In this example, the question is which of 12 crystals that contain gallium has an effective electron mass of 0.310 mₑ, within 0.010 mₑ. We calculate the effective electron mass for one candidate at a time, using r2SCAN+rVV10 in VASP.

Before we start, let's look at the minimum direct gap of each candidate, as found in earlier calculations.

```
candidate        minimum direct gap (eV)
GaBP2 (P-6m2)                        0.9
LuYGaN3 (Imm2)                       2.2
GaBN2 (Pmma)                         2.6
AlGa5N6 (R3)                         2.7
GaBP2 (P3m1)                         1.3
GaBN2 (C2/m)                         2.8
Al2GaSb3 (Imm2)                      1.4
GaInSe3 (R3m)                        0.8
Al2GaP2N (P3m1)                      0.5
ScGaTeSe2 (R3m)                      1.5
GaIn2N3 (Cmcm)                       0.5
AlGaO3 (Pnma)                        3.6
```

What do earlier results for crystals that contain gallium tell us? Mostly, a larger minimum direct gap goes together with a larger effective electron mass, and we will let this guide the choice.

1. To start, we calculate GaInSe3 and obtain 0.123 mₑ.
2. This is too low, so a crystal with a larger minimum direct gap is taken next: LuYGaN3, with 2.2 eV. It gives 0.356 mₑ.
3. The value lies above the target. A crystal with a smaller minimum direct gap is therefore next: ScGaTeSe2, whose minimum direct gap is 1.5 eV. It gives 0.352 mₑ.
4. That is too high, so next is a crystal with a smaller minimum direct gap: GaBP2 (P3m1), at 1.3 eV. It gives 0.305 mₑ.

That value is close enough to the target of 0.310 mₑ, and this crystal is the one the search was after. It took four runs.